**Searching among crystals of space group Imm2 for a target volume per atom**

I searched 11 crystals of space group Imm2 for one with a volume per atom of 12.4 Å³, allowing 0.7 Å³ either way. The volume per atom of each candidate came from a separate r2SCAN calculation in GPAW 26.7.0. Before starting, we already had the mean atomic mass for all candidates, given in the following table.

```
candidate   mean atomic mass (u)
Al2InAs2P                   58.3
Al2GaBi3                   125.1
Al2GaAs3                    58.1
Ga3In2Sb5                  104.8
YScAlN3                     33.8
Al2GaSb3                    81.5
In5Sb3P2                   100.1
Ge9Sn                       77.2
GeAs2Te2S2                  77.4
SrCaTa2O6                   58.6
BaSrTi2O6                   41.7
```

The choice is guided by earlier results for crystals of space group Imm2: in those, a higher mean atomic mass mostly came with a larger volume per atom.

I started with In5Sb3P2, which gives 30.9 Å³.

Too high, so the next choice is a crystal whose mean atomic mass is lower. That is YScAlN3, at 33.8 u, and it comes out at 11.6 Å³.

From a linear estimate based on the last two results, a mean atomic mass of about 36.5 u is needed. Among the remaining crystals BaSrTi2O6, at 41.7 u, is nearest to that. It gives 12.6 Å³.

This crystal is the answer, since its result is within the tolerance of the target.